The question is which of 16 crystals that contain hafnium has a band gap within 0.100 eV of 1.951 eV. Calculations with HSE06 in VASP 6.6.1 are made for one candidate after another. The structures were not relaxed at the level used here. They were relaxed beforehand with PBE+D3(BJ). The following table lists the mean atomic mass, which is known for every candidate.

| candidate | structure | mean atomic mass (u) |
|---|---|---|
| HfSb2H2O6 | P-3m1 | 47 |
| Zr4HfSe5S5 | P3m1 | 73 |
| ZrHf3Te3Se5 | Pm | 117 |
| Hf2TeSeS2 | P3m1 | 105 |
| HfWSe3S | P3m1 | 105 |
| ZrHfSe3S | P3m1 | 90 |
| Hf2Te3Se | P3m1 | 136 |
| HfNCl | R-3m | 76 |
| HfPbN2 | P3m1 | 103 |
| ZrHf3Se8 | P2/m | 105 |
| HfTiS4 | P-3m1 | 59 |
| ZrHfS6 | Pm | 58 |
| Hf3TiS8 | P-3m1 | 70 |
| HfSeS | C2/m | 97 |
| ZrHfSe2S2 | Pm | 82 |
| HfTaSe3S | P3m1 | 105 |

Within crystals that contain hafnium, earlier results show a trend. Those whose mean atomic mass is higher mostly have a band gap that is smaller. This trend guides which candidate is taken next.

The first candidate is Hf3TiS8. Its band gap comes out as 1.123 eV. A result that is too low calls for a lower mean atomic mass. The candidate ZrHfS6 has 58 u. It yields 1.901 eV. With this result, the target of 1.951 eV is met within the tolerance. The crystal sought has thus been found.